## Search among crystals of two elements for a target bulk modulus

The aim is to find, among 13 crystals of two elements, one with a bulk modulus of 81 GPa, within 9 GPa. Candidates are calculated one after the other with PBE in VASP 6.6.1. From earlier calculations, the mean nearest-neighbour distance is known for each candidate. The values are:

```
candidate     structure  mean nearest-neighbour distance (Å)
NiB           CsCl type                                 2.18
MoO3          ReO3 type                                 1.91
AgSb             P4/mmm                                 3.16
CrC           rock salt                                 2.03
InAs           wurtzite                                 2.68
CeO2           I4_1/amd                                 2.25
PtSi          rock salt                                 2.52
ZrC         zinc blende                                 2.20
BAs            wurtzite                                 2.08
AlMo3             Fm-3m                                 2.72
WC          zinc blende                                 2.04
Rb2S       antifluorite                                 3.39
Al5Ag              C2/m                                 2.82
```

For crystals of two elements, earlier results link a larger mean nearest-neighbour distance to a lower bulk modulus in most cases. Candidates are chosen with this in mind.

The search starts with NiB, which gives 277 GPa. Too high. A crystal with a larger mean nearest-neighbour distance is chosen, AgSb (3.16 Å), and gives 67 GPa. The result falls short of the target. Next comes Al5Ag, whose mean nearest-neighbour distance is smaller at 2.82 Å. Result: 82 GPa. The crystal meets the criterion, so no further candidate is needed. Total: three runs.